The aim was a mean nearest-neighbour distance of 2.386 Å for CdHgO2 (P4/mmm), within 0.001 Å, by adjusting the strain along [100] under uniaxial stress. All runs were PBEsol calculations in VASP 6.6.1. I should mention that I'm limited to 0, +0.75, +1.5 and +2.25 %, and runs at any other setting aren't possible.

To begin with I did a run at +1.5 % and got 2.369 Å. Since the result is below the target and one run says nothing about the direction, I ran a second calculation at 0 %, which came to 2.386 Å. That falls within the tolerance, so no further runs were needed.